## Searching crystals that contain phosphorus for a target band gap

The goal is a band gap of 0.665 eV, within 0.080 eV, found among 13 crystals that contain phosphorus. The band gap of each candidate is calculated in turn with PBE in CP2K. From earlier calculations, we already know the mean nearest-neighbour distance of every candidate. The table lists them.

| candidate | structure | mean nearest-neighbour distance (Å) |
|---|---|---|
| YGaP2 | P3m1 | 2.49 |
| AuAsP2O7 | C2 | 1.65 |
| Al8AsP7 | Pmm2 | 2.39 |
| PbSbPO6 | P312 | 1.88 |
| In3BAs2P2 | Pm | 2.35 |
| AlB3P2N2 | P3m1 | 1.74 |
| In2AsP | Cm | 2.62 |
| TaNbAs2P2 | Cm | 2.54 |
| ScAl2P3 | P-6m2 | 2.55 |
| InCuPCl | P-6m2 | 2.62 |
| Al4GaIn2P7 | Imm2 | 2.41 |
| Al2InBP4 | P3m1 | 2.27 |
| Ga4As3P | R3m | 2.45 |

We can use a trend seen before in crystals that contain phosphorus: a larger mean nearest-neighbour distance mostly comes with a smaller band gap. It points to the next candidate. Candidate one is Al8AsP7, which gives 1.521 eV. The result is too high. We move to InCuPCl, whose mean nearest-neighbour distance is larger at 2.62 Å, and get 0.000 eV. The linear estimate is a mean nearest-neighbour distance of about 2.52 Å. TaNbAs2P2, whose mean nearest-neighbour distance is 2.54 Å, comes nearest and gives 0.000 eV. That is below the target. A crystal with a smaller mean nearest-neighbour distance should help, so Al4GaIn2P7 (2.41 Å) is next, giving 1.404 eV. Drawing a straight line through the last two results, the target should lie near a mean nearest-neighbour distance of 2.48 Å. The closest remaining candidate is YGaP2 (2.49 Å), which gave 0.670 eV. That fits the target of 0.665 eV. The crystal is found after five runs.